Goal: find the biaxial strain in the (0001) plane that gives TaMnB4 (R3m) a mean nearest-neighbour distance of 1.885 Å, to within 0.002 Å. Each run is a PBEsol calculation in GPAW. The search is limited to -2, -1, 0, +1 and +2 %. Runs at other settings are not possible.

Starting at 0 % yields 1.905 Å.

Because stretching a crystal usually moves its atoms apart, a result that is too high calls for a move toward −2 %. That run gives 1.886 Å.

This is within the tolerance, so the search ends.